**Adjusting the biaxial strain in the (001) plane to reach a target mean nearest-neighbour distance in SrO (rock salt)**

Our goal is a mean nearest-neighbour distance of 2.539 Å for SrO (rock salt), within 0.001 Å, and the setting we can change is the biaxial strain in the (001) plane. We find it by running PBEsol calculations in VASP 6.6.1. We cannot choose any setting we like here. The only ones we can run are 0, +0.75, +1.5 and +2.25 %.

Our first calculation is at 0 %, and the result is 2.567 Å.

A value that is too high at an extreme setting narrows the search a good deal: only the settings on one side are left. Following this, we move on to +1.5 %. The calculation gives 2.548 Å.

A straight line through the last two runs reaches the target at about +2.21 %. The nearest setting available is +2.25 %, and it gives 2.539 Å.

This is within the tolerance, so we stop. In total the search needed three runs.